To find out which biaxial strain in the (0001) plane brought the elastic constant C11 of YAlN2 (P3m1) to 184.05 GPa (within 2.00 GPa), I did a series of calculations in Quantum ESPRESSO with PBEsol. Runs were possible at -3, -1.5, 0, +1.5 and +3 % and at no other settings.

My first run was at 0 %. It gave 199.55 GPa. The value was above the target, but a single run gave no direction, so I tried +3 % as well. That gave 180.01 GPa. The target lay between the results at 0 % and +3 %, so the next run was at +1.5 %, between the two. It gave 189.32 GPa. In the end there was no suitable setting. The target of 184.05 GPa fell between the results of +1.5 % and +3 %, adjacent settings whose values both lay outside the tolerance. The nearer one was +3 %, with 180.01 GPa, and a linear estimate placed the target near +2.3 %.

Here are all the runs described above, in the order I ran them:

| strain (%) | C11 (GPa) |
|---|---|
| 0 | 199.55 |
| 3 | 180.01 |
| 1.5 | 189.32 |